Tuning the mean nearest-neighbour distance of WMoSe2S2 (P-6m2) by varying the biaxial strain in the (0001) plane

We sought the biaxial strain in the (0001) plane at which the mean nearest-neighbour distance of WMoSe2S2 (P-6m2) reaches 2.474 Å, within 0.001 Å. The mean nearest-neighbour distance was calculated with PBE+D3(BJ) in VASP. Only -1, -0.5, 0, +0.5 and +1 % are available as settings for the runs.

The first run, at −0.5 %, gives 2.464 Å. It is known that stretching a crystal usually moves its atoms apart. The result so far was too low, so the next setting was +0.5 %. This gave 2.471 Å. The linear estimate is +0.93 %. The nearest setting we can use is +1 %. It gives 2.474 Å. The result is close enough to 2.474 Å, so no further runs were needed.

We list the runs in the table below. They appear in the order in which they were made.

```
strain (%)  mean nearest-neighbour distance (Å)
−0.5                                      2.464
0.5                                       2.471
1                                         2.474
```